### Finding the pressure that gives NbS (NiAs type) the wanted lattice parameter a

At which pressure does the lattice parameter a of NbS (NiAs type) reach 3.209 Å, within 0.003 Å? Calculations with LDA in SIESTA 5.4.2 are used to find out. Calculations are available only at 0, 2.5, 5 and 7.5 GPa.

Run one is made at 7.5 GPa and gives 3.203 Å. So far the result is too low. It is known that pressure usually shortens the lattice parameters. The search therefore moves to 5 GPa, which gives 3.217 Å. No setting meets the tolerance. The target of 3.209 Å lies between the results for 5 GPa and 7.5 GPa, which are neighbouring settings, but neither result is close enough. The closer is 7.5 GPa, with 3.203 Å. A straight line between the two results reaches the target at about 6.4 GPa.